We search 10 crystals of 5 elements for a Debye temperature of 356.06 K, within 10.00 K, running PBE in the unnamed plane-wave code on a single candidate at each step.

The following table lists the volume per atom for each candidate, taken from earlier calculations.

```
candidate      structure  volume per atom (Å³)
Al3In3Bi3As2P         Cm                30.751
Al3GaSbAs2P           Cm                24.370
BaSrHfTiO6         F-43m                13.548
BaSrHfTiO6          Pmm2                13.757
NaLiH4Cl2O2         Cmcm                13.140
Ge3SnTe2SeS           Pm                26.950
Al3In3Sb2AsP3       Pmm2                26.728
Zn3Cd3TeSe3S2       P31m                26.269
Al3In3Bi3AsP2         Cm                30.186
Al2Ga2SbAs2P          P2                24.397
```

The search draws on earlier results for crystals of 5 elements, which show that a larger volume per atom mostly comes with a lower Debye temperature. For the first candidate, Al2Ga2SbAs2P, the calculation yields a Debye temperature of 342.84 K. To bring the result up toward the target, we choose a smaller volume per atom: BaSrHfTiO6 (Pmm2) with 13.757 Å³, giving 486.22 K. Joining the last two results by a straight line gives a volume per atom of roughly 23.416 Å³. We take Al3GaSbAs2P (24.370 Å³), the nearest candidate left, and obtain 357.77 K. Al3GaSbAs2P meets the target with 357.77 K, after three runs.